### Selecting among crystals that contain cadmium by volume per atom

The task is to find, among 12 crystals that contain cadmium, a crystal with a volume per atom of 12.15 Å³. The tolerance is 0.60 Å³. The calculations use AM05 in VASP 6.6.1, one candidate at a time.

For every candidate, the mean atomic mass is known beforehand. The following table gives it.

```json
[
  {"candidate": "Cd6TeSeS4 (P3m1)", "mean atomic mass (u)": 84},
  {"candidate": "CdHg3Te4 (P-43m)", "mean atomic mass (u)": 153},
  {"candidate": "Ga2CdO4 (I-4)", "mean atomic mass (u)": 45},
  {"candidate": "CdPb2SeS2 (P3m1)", "mean atomic mass (u)": 112},
  {"candidate": "CdSe (rock salt)", "mean atomic mass (u)": 96},
  {"candidate": "Mg2Zn3CdO6 (P31m)", "mean atomic mass (u)": 38},
  {"candidate": "YTlCdN2 (Pmm2)", "mean atomic mass (u)": 87},
  {"candidate": "CdO (wurtzite)", "mean atomic mass (u)": 64},
  {"candidate": "CdS (wurtzite)", "mean atomic mass (u)": 72},
  {"candidate": "ZnCdCu4Ge2Se8 (Amm2)", "mean atomic mass (u)": 76},
  {"candidate": "CdSe (wurtzite)", "mean atomic mass (u)": 96},
  {"candidate": "Zn3CdTe2S2 (Cmm2)", "mean atomic mass (u)": 78}
]
```

Within crystals that contain cadmium, crystals with a higher mean atomic mass mostly show a larger volume per atom. This comes from earlier results. It guides which candidate we try. The first candidate is Zn3CdTe2S2. Its volume per atom comes out at 24.99 Å³. The value is too high. We therefore choose a crystal with a lower mean atomic mass. That crystal is Mg2Zn3CdO6, with 38 u. It gives 12.56 Å³. The value meets the target of 12.15 Å³. The search ends with this crystal.